Search among films that contain magnesium for a specified electron affinity

This memo reports a search among 9 films that contain magnesium for one with an electron affinity of 2.82 eV, to within 0.05 eV. Candidates are calculated one after another with HSE06@PBE using GPAW. Prior to the calculations, each structure was relaxed with PBEsol.

Earlier calculations give the band gap for every candidate, as listed below.

| candidate | crystal structure | film | band gap (eV) |
|---|---|---|---|
| MgSnO3(0001) | R-3 | 18.8 Å | 4.54 |
| K2MgH2F2(001) | I4/mmm | 6.6 Å | 4.35 |
| MgGeO3(001) | C2/c | 10.2 Å | 4.41 |
| MgZn2Te3(11-20) | P3m1 | 6.5 Å | 2.45 |
| MgSiP2(110) | I-42d | 16.2 Å | 1.91 |
| Mg3H2I2Cl2(100) | – | 7 Å, I at the surface | 3.37 |
| MgCdTeS(11-20) | – | 8 Å, Te at the surface | 2.09 |
| MgSnO2(010) | P2_1/m | 3.5 Å | 2.82 |
| MgS(001) | rock salt | 15.5 Å | 3.89 |

Among films that contain magnesium, a larger band gap has mostly gone with a smaller electron affinity in earlier results, and the search uses this as a guide. Starting with MgSiP2(110) gives an electron affinity of 4.04 eV. Too high. Moving to a larger band gap, the next candidate is Mg3H2I2Cl2(100) (3.37 eV), which gives 2.85 eV. The crystal meets the requirement, so no further candidates are checked. Total: two runs.